Finding a crystal with a target transverse speed of sound among crystals that contain scandium

The aim is to find which of 9 crystals that contain scandium has a transverse speed of sound of 2.73 km/s within 0.10 km/s. Calculations with PBE in GPAW treat the candidates one after the other.

All candidates come with a known mean atomic mass, given in the following table.

```
candidate              mean atomic mass (u)
ScS (rock salt)                       38.51
LiScSn (half-Heusler)                 56.87
Sc3InN4 (P4/mmm)                      38.21
YScN2 (P4/mmm)                        40.47
Sc2InN3 (I4/mmm)                      41.13
LiScCoH5 (P4/nmm)                     14.48
Sc2AlBiO6 (R-3)                       42.19
ScSb (rock salt)                      83.36
NaScTeS (R3m)                         56.90
```

The choice of candidates follows a trend seen in earlier results for crystals that contain scandium. In these, a higher mean atomic mass usually comes with a lower transverse speed of sound.

Our first calculation, for Sc2InN3, gives 4.67 km/s. The value exceeds the target. We therefore choose NaScTeS, whose mean atomic mass is higher at 56.90 u, and obtain 2.58 km/s. From a straight line through the two most recent results, the target corresponds to a mean atomic mass of about 55.77 u. The closest remaining crystal is LiScSn (56.87 u), with a result of 2.68 km/s. The value matches the target of 2.73 km/s within the tolerance, so this crystal ends the search after three runs.